### A set quasiparticle mass enhancement sought among crystals that contain iron

The question was which of 12 crystals that contain iron came to a quasiparticle mass enhancement of 2.7, within 0.1. Candidates were calculated one after the other with PBEsol+DMFT in w2dynamics. Before these runs, the structures had been relaxed using PBEsol. The DMFT results are for the paramagnetic state at 600 K. The table below records the maximum instantaneous d-shell moment of the candidates, taken from earlier calculations.

```
candidate,max. instantaneous moment of a d shell (μB)
FeIr7 (Fm-3m),2.2
FeNiP (P-62m),1.9
FeRh2Se4 (P-1),2.0
Ti3FeS6 (R-3),1.6
InFePb (Ima2),2.3
Fe3Co5 (I4/mmm),2.3
Fe5Co (P-62m),1.9
FeSi (P6/mmm),1.8
Fe2Se2S (C2),1.7
TaFe3 (Cu3Au type),1.9
TaNbFe6 (P4/mmm),1.9
AlGaFe3 (R-3m),2.1
```

The next candidate was chosen using earlier results for crystals that contain iron, in which a larger maximum instantaneous d-shell moment mostly came with a larger quasiparticle mass enhancement.

1. The first crystal calculated was FeSi, with a result of 2.1.
2. The last result was below the target. Next was FeNiP, chosen for its larger maximum instantaneous d-shell moment of 1.9 μB, and it gave 2.4.
3. Linear estimate from the last two results: target at a maximum instantaneous d-shell moment of about 2.0 μB. Closest remaining candidate was FeRh2Se4 (2.0 μB). Result: 2.6.

Its result lay within the tolerance, so this was the crystal looked for. The search ended after three runs.